A sequence of runs with PBE in VASP is carried out to identify the biaxial strain in the (001) plane at which the volume per atom of NiPd2PtSi4 (Pm) equals 14.65 Å³ within 0.02 Å³. The settings considered here are restricted to -1.5, -0.75, 0, +0.75 and +1.5 %.

The search is begun at +0.75 %, where 14.56 Å³ is found.

It is known that stretching a crystal usually gives it more volume. With the current value too low, the calculation was therefore repeated at +1.5 %, which yielded 14.66 Å³.

The target is thus reached within the tolerance, and the search was completed after two runs.

An exact value of 14.65 Å³ would correspond, by interpolation between the runs, to roughly +1.425 %.